Finding the pressure that gives TiO2 (P4_2/nmc) a target density

We want to find the pressure at which TiO2 (P4_2/nmc) has a density of 4.482 g/cm³, to within 0.020 g/cm³, using PBE in SIESTA. The calculations can only be carried out at 0, 4, 8 and 16 GPa, so the answer has to come from among these settings.

Starting from 0 GPa, the result is 4.338 g/cm³.

Our current value is too low. Physics points the way here: pressure raises the density. Following that, we moved to 4 GPa and obtained 4.473 g/cm³.

That is close enough to the target of 4.482 g/cm³, and no further runs are needed.